For AlN (wurtzite), the question is what thickness of a film with (10-10) faces gives a surface energy of 2.119 J/m², within 0.001 J/m². Runs at different settings were calculated in Quantum ESPRESSO with PBE. Calculations can only be carried out at the following settings: 5.4, 8.1, 10.9 and 13.6 Å.

The search starts at 8.1 Å, where the result is 2.095 J/m². This is too low, and one run alone does not show which way to go, so a second run is made at 13.6 Å. It gives 2.119 J/m². With this value inside the tolerance, the search is finished.